### InPbS (R-3m): tuning the lattice parameter a through the pressure

The question is this. At which pressure does the lattice parameter a of InPbS (R-3m) reach 3.763 Å, within 0.005 Å? Calculations with rev-vdW-DF2 in VASP 6.6.1 will answer it. The choice of setting is limited. A run can be made at 0, 1, 2 and 3 GPa only.

The first run, at 2 GPa, gives 3.689 Å. So far the result is too low. It is known that pressure usually shortens the lattice parameters. The search therefore moves to 0 GPa. The value there is 3.762 Å. That value falls within the tolerance, and the search stops here.